The aim is to find the pressure at which ZrGeO4 (I-4m2) has a volume per atom of 12.576 Å³ to within 0.030 Å³. Each run is a PBE calculation in CP2K. Only 0, 2, 4, 6 and 8 GPa can be used as settings for the runs.

We start at 8 GPa and obtain 12.447 Å³. The current value is too low. It is known that pressure lowers the volume per atom. Accordingly, 6 GPa comes next and yields 12.579 Å³. This meets the target within the tolerance, which ends the search.